# Searching crystals that contain aluminium for a target Debye temperature

For 11 crystals that contain aluminium, a Debye temperature of 256 K is sought, within 20 K. One candidate at a time is calculated, using r2SCAN in VASP 6.6.1. Earlier work provides mean nearest-neighbour distance for each candidate, as listed in the following table.

```
candidate   structure  mean nearest-neighbour distance (Å)
AlAsO4            I-4                                1.693
Al4Bi2SbAs      P-42m                                2.595
Ba2AlOsO6       Fm-3m                                2.132
Al3GaSb3As        R3m                                2.565
GaAl3As4        P-43m                                2.456
AlB2Sb3          Imm2                                2.349
AlF3             R-3c                                1.801
AlCd2AgS4       I-42m                                2.369
MgAl2O4        spinel                                1.919
AlB2As3          Imm2                                2.142
Al2GaP3          P3m1                                2.366
```

Earlier results are available for crystals that contain aluminium. They show that those with a larger mean nearest-neighbour distance mostly have a lower Debye temperature, and the candidates are chosen accordingly.

A first calculation is made for MgAl2O4. It gives 865 K. This is too high. So a crystal with a larger mean nearest-neighbour distance is taken next: Al3GaSb3As, with 2.565 Å. It gives 309 K. Too high a value is found. Next comes Al4Bi2SbAs, whose mean nearest-neighbour distance is larger, at 2.595 Å. The result is 266 K. This crystal is accordingly the one looked for, and no further crystals are examined.